Tuning the lattice parameter a of HfTa2VO8 (C222) by pressure

The question is: what pressure brings the lattice parameter a of HfTa2VO8 (C222) to 5.5779 Å, to within 0.0020 Å? The calculations use r2SCAN in VASP. Only the following settings can be used in a run: 0, 3, 6, 9 and 12 GPa.

The first setting tried is 0 GPa, which gives 5.5914 Å. At this point the result is too high. It is known that pressure usually shortens the lattice parameters. Applying this, the next setting is 6 GPa, and the run gives 5.5674 Å. A straight line through the last two runs reaches the target at about 3.4 GPa. The nearest available setting is 3 GPa, and it gives 5.5776 Å. The value is close enough to the target of 5.5779 Å, so no further run is needed.